## Finding the biaxial strain in the (110) plane that gives ZrGeO4 (I-4m2) a desired density

The question addressed here is at which biaxial strain in the (110) plane the density of ZrGeO4 (I-4m2) reaches 4.90 g/cm³, within 0.01 g/cm³, and it is answered by r2SCAN calculations in the unnamed code. Calculations are available only at 0, +1.5, +3 and +4.5 %, so the answer can be given only in terms of these settings.

A first calculation at 0 % gives a value of 5.09 g/cm³. It is established that stretching a crystal usually lowers its density. As the value found up to this point is too high, the search continued at +1.5 %, where the calculation gave 5.02 g/cm³. A linear estimate from the two latest runs gives about +4.1 % for the target, and the nearest available setting, +4.5 %, produces 4.90 g/cm³. This falls within the tolerance around the target of 4.90 g/cm³, so the search closes after three runs.